**The uniaxial strain along z at which CdCu2GeSe4 (I-42m) reaches a given pressure**

Target: a pressure of -1.4 GPa for CdCu2GeSe4 (I-42m), within 0.1 GPa. Variable: uniaxial strain along z. Method: PBEsol in the unnamed code. Only the following settings are available: +0.75, +1.5, +2.25 and +3 %.

The first run is at +3 %. It gives -1.8 GPa. Because stretching a crystal lowers the pressure in it and the current value is too low, the next setting to try is +2.25 %. This yields -1.4 GPa. That meets the tolerance, and the search stops after two runs.